Calculations with VASP 6.6.1, using PBEsol, are performed candidate by candidate in order to find which of 11 crystals of space group P-3m1 that contain ruthenium has a density of 7.074 g/cm³, within 0.200 g/cm³.

For each candidate, the mean atomic mass is available beforehand, as shown below.

| candidate | mean atomic mass (u) |
|---|---|
| Al3Co2Ru | 50.0 |
| TaNb2Ru9 | 106.4 |
| NiCuRu4 | 87.8 |
| IrRu | 146.6 |
| Ru3Mo2 | 99.0 |
| Ti2AlRu3 | 71.0 |
| Hf2AlRu3 | 114.5 |
| Zr2AlRu3 | 85.4 |
| Ir2RuSi6 | 72.7 |
| Ga3Ni2Ru | 71.3 |
| Al2CuRu3 | 70.1 |

Among crystals of space group P-3m1 that contain ruthenium, a higher mean atomic mass has generally gone together with a higher density in earlier results. The search makes use of this.

Starting with Al2CuRu3, one obtains a density of 8.989 g/cm³.

This is too high, so a crystal with a lower mean atomic mass is taken next: Al3Co2Ru, whose mean atomic mass is 50.0 u. It gives 6.949 g/cm³.

This crystal therefore meets the requirement, and the search is complete.